Target Debye temperature: candidates from crystals of space group R-3m

This search goes through 12 crystals of space group R-3m one at a time, calculating the Debye temperature with LDA in CP2K 2026.2, until one reaches 677 K within 20 K.

Earlier calculations give the following values of mean nearest-neighbour distance for the candidates.

| candidate | mean nearest-neighbour distance (Å) |
|---|---|
| RbKSn2O3 | 2.2898 |
| TiSn3S8 | 2.4765 |
| ScAlN2 | 2.0916 |
| Cd2TeS | 2.7933 |
| Ca3ZnO4 | 2.2821 |
| Pb2TeS | 2.9900 |
| SiSn | 2.5159 |
| ZnGeSe2 | 2.6624 |
| Ge2TeS | 2.7475 |
| Sn2TeS | 2.9348 |
| KScTe2 | 3.0219 |
| InAlN2 | 2.1256 |

The choice is steered by earlier results for crystals of space group R-3m, in which mean nearest-neighbour distance and Debye temperature mostly move in opposite directions, a larger mean nearest-neighbour distance going with a lower Debye temperature.

We begin with RbKSn2O3. Its Debye temperature is calculated as 263 K. As the result is below the target, the next candidate should have a smaller mean nearest-neighbour distance. InAlN2, at 2.1256 Å, comes out at 685 K. That matches the target of 677 K. Search closed after two runs.